Screening crystals of space group Cmme by formation energy

This page tracks a search among 13 crystals of space group Cmme. The goal is a formation energy of −0.52 eV/atom, give or take 0.03 eV/atom. Candidates are calculated one by one with PBE in SIESTA 5.4.2. For all candidates, the mean atomic mass is known in advance:

```
candidate	mean atomic mass (u)
TaWSi4	79.52
ScGeSbS4	52.51
Al2CuRu	54.64
InCuO	64.79
CuAuO	92.17
ScGeSbTe4	107.11
TiAlW4	135.03
NbWSi4	64.85
TlCuO	94.64
Mg3AsP	35.76
BaNi2AsP	72.12
ScGeSbSe4	79.32
AgMo	101.91
```

We pick candidates using earlier results for crystals of space group Cmme. In that group, mean atomic masses and formation energies mostly rise together.

Candidate 1 is NbWSi4. It gives −0.40 eV/atom.

This is too high. So we pick a crystal with a lower mean atomic mass: Al2CuRu, at 54.64 u. It gives −0.50 eV/atom.

The result is close enough to the target. So this crystal is the one we wanted.